Which biaxial strain in the (100) plane gives SiGe2Sn (P-4m2) a mean nearest-neighbour distance of 2.508 Å, within 0.001 Å? To find out, we ran GFN1-xTB calculations in tblite at several settings. Only the settings -0.75, 0, +0.75 and +1.5 % were available for the runs.

A first calculation at 0 % gives a value of 2.497 Å. With the value too low, the choice of the next setting follows from the fact that stretching a crystal usually moves its atoms apart. Accordingly, +0.75 % is tried next, and it yields 2.502 Å. Based on a linear estimate through the last two runs, the target should lie at about +1.65 %. At +1.5 %, the nearest available setting, the result is 2.508 Å. This lies within the tolerance, which completes the search.